In this protocol the pressure is varied until the density of MgTe (wurtzite), calculated with PBE in the unnamed code, matches 5.36 g/cm³ within 0.10 g/cm³. Runs are available at 0, 3, 4.5, 5, 7.5, 9, 10, 15, 22.5 and 30 GPa and at no other setting.

We begin at 0 GPa, where the calculation yields 3.66 g/cm³.
As the current result is too low and pressure raises the density, the search continues on the side this indicates, with 7.5 GPa. That run gives 4.29 g/cm³.
From a straight line through the last two points, the target should lie at about 20.24 GPa. The closest setting that can be used is 22.5 GPa, which yields 5.37 g/cm³.
This lies within the tolerance around the target of 5.36 g/cm³, so the search ends here after three runs.